Sought: a crystal, out of 9 crystals that contain carbon, whose maximum zone-centre phonon frequency without LO shift is within 90 cm⁻¹ of 3403 cm⁻¹. Method: rVV10. Program: the unnamed code. One candidate per run. Values of the volume per atom from earlier calculations are given for each candidate in the table below.

\begin{tabular}{lr}
\hline
candidate & volume per atom (Å³) \\
\hline
H16Se2C11 (P-1) & 9.3 \\
H3C3S (P2\_1/c) & 10.1 \\
AlBCS (P3m1) & 12.3 \\
SiPbTeC (R3m) & 27.4 \\
CuH12C4N20F2 (P4nc) & 9.1 \\
AlBTeC (P3m1) & 15.8 \\
SeC (P2\_13) & 25.9 \\
TeH2C6S2I2 (P-1) & 19.8 \\
AgC2N3 (Cmcm) & 14.1 \\
\hline
\end{tabular}

In earlier results for crystals that contain carbon, volume per atom and maximum zone-centre phonon frequency without LO shift mostly move in opposite directions, with a larger volume per atom corresponding to a lower maximum zone-centre phonon frequency without LO shift. Candidates are chosen accordingly.

Run 1: TeH2C6S2I2, maximum zone-centre phonon frequency without LO shift 3131 cm⁻¹. This is too low, so a crystal with a smaller volume per atom is next: AgC2N3, with a volume per atom of 14.1 Å³. It gives 2323 cm⁻¹. For AgC2N3 the value departs from the target despite its volume per atom. Factors other than volume per atom play a role, and the search goes on. Since the result falls short of the target, the search turns to H16Se2C11, whose volume per atom is smaller, at 9.3 Å³. Its result is 3030 cm⁻¹. Below target, so the next choice is CuH12C4N20F2, with a smaller volume per atom of 9.1 Å³. It yields 3413 cm⁻¹. The search is complete after four runs: CuH12C4N20F2 gives 3413 cm⁻¹.